A density of 7.794 g/cm³, within 0.004 g/cm³, is targeted for PbTiO3 (P4mm) by varying the biaxial strain in the (001) plane. All runs were made in UPET 0.3.1 with PET-MAD-S 1.6. Apart from 0, +0.8, +1.6 and +2.4 %, no settings are accessible to the runs.

Starting at 0 %, the result is 7.692 g/cm³.

+0.8 % was taken next, giving 7.738 g/cm³. This follows because the first run, made at an extreme setting, was too low, so only settings on one side were left.

A linear estimate from the last two runs puts the target at about +1.77 %. The closest setting available, +1.6 %, was used and gives 7.795 g/cm³.

The target of 7.794 g/cm³ is thus met within tolerance, and the search stops here.

A summary of all runs, in the order of execution, is given here.

| strain (%) | density (g/cm³) |
|---|---|
| 0 | 7.692 |
| 0.8 | 7.738 |
| 1.6 | 7.795 |